Among 9 crystals of two elements, which one has a cohesive energy of 2.700 eV/atom, within 0.070 eV/atom? RPA@HF calculations in VASP 6.6.1 are run for one candidate at a time. Before these calculations, all structures had been relaxed with HSE06.

For every candidate, the mean atomic mass is already known. It is listed below.

```
candidate          mean atomic mass (u)
BaO2 (I4/mmm)                        56
MgSe (rock salt)                     52
SiC (wurtzite)                       20
InI (Cmcm)                          121
SiGe (wurtzite)                      50
BAs (wurtzite)                       43
MgS (zinc blende)                    28
GaP (zinc blende)                    50
InBr (Cmcm)                          97
```

For crystals of two elements, earlier results indicate that the cohesive energy is mostly lower where the mean atomic mass is higher. The search uses this to decide which candidate to try.

The first candidate is SiC. Its cohesive energy is 6.106 eV/atom. Too high. Next is a crystal with a higher mean atomic mass, InI at 121 u. Result: 2.287 eV/atom. This is too low. The next candidate is BaO2, whose mean atomic mass is lower, at 56 u. It gives 4.117 eV/atom. By a straight line through the two latest results, the target lies near a mean atomic mass of 106 u. InBr is closest among the rest, at 97 u, and gives 2.529 eV/atom. The search ended without a match after four runs. The results so far and the search rule place the wanted mean atomic mass between 56 u and 97 u. None of the untried candidates falls in that range. The closest result was that of InBr, with 2.529 eV/atom.